The question is which of the 14 crystals of four elements reaches a density of 4.3 g/cm³ within 0.2 g/cm³. Each candidate gets its own calculation with r2SCAN in VASP.

Known beforehand is the mean atomic mass of every candidate:

| candidate | structure | mean atomic mass (u) |
|---|---|---|
| Al2GaB3N6 | P3m1 | 20 |
| Sr2HfPbO6 | Fm-3m | 66 |
| Ba3Nb2SnO9 | P4/mmm | 57 |
| Y2AlCu3O6 | C2/m | 41 |
| Sc2AlGaSe6 | Cm | 66 |
| Hf3Nb5C2N6 | Amm2 | 69 |
| Li14P2N6O3 | P-3 | 12 |
| Mg2TiGeO6 | R3 | 27 |
| Sc2AlInN4 | C2/m | 36 |
| GaInAsN | Cm | 68 |
| HfTiSn2O6 | Amm2 | 56 |
| Mg2Zn2Te3S | Pmm2 | 74 |
| Fe2NiCu4Pt | Amm2 | 77 |
| YSc2AlN4 | P4/mmm | 33 |

The candidates are crystals of four elements. In earlier results for such crystals, a higher mean atomic mass mostly went with a higher density. This rule guides the search.

The first candidate is Hf3Nb5C2N6. Its density comes out at 10.2 g/cm³. That is too high. The next candidate has a lower mean atomic mass. It is Li14P2N6O3, at 12 u, and it gives 2.2 g/cm³. Joining the last two results with a straight line gives a target mean atomic mass of about 27 u. Next is Mg2TiGeO6, the closest left at 27 u. It gives 4.4 g/cm³. This crystal meets the target of 4.3 g/cm³. The search stops here.